The aim is to find, among 11 crystals that contain oxygen, one with a volume per atom of 24.75 Å³, to within 0.20 Å³. The volume per atom is calculated with PBE+U in VASP, one candidate at a time. The mean atomic mass of each candidate is already known and is listed below.

| candidate | structure | mean atomic mass (u) |
|---|---|---|
| MnCd2WO6 | Fm-3m | 56.0 |
| Mg2V2CuO8 | P2_1/c | 26.3 |
| Pr2NiO4 | P4_2/ncm | 57.8 |
| VNiO3F2 | Cmcm | 27.9 |
| Ca3ScNiO6 | R-3c | 29.1 |
| Cs3MnO3 | P2_1/c | 71.7 |
| Rb2Li3CoO4 | Ibam | 31.5 |
| LiCrAg2O3 | P4_2/mnm | 46.1 |
| Eu2CoSn2O7 | P-42_1m | 59.4 |
| Li3Co2BiO6 | C2/m | 37.0 |
| MnNiSiO4 | Pnma | 29.4 |

Earlier results for crystals that contain oxygen show that those with a higher mean atomic mass mostly have a larger volume per atom, which guides the choice. First comes LiCrAg2O3. Its volume per atom is 13.84 Å³. The result falls short, so a higher mean atomic mass is tried: Cs3MnO3, at 71.7 u, gives 24.88 Å³. The result is close enough to the target, and the search among crystals stops here.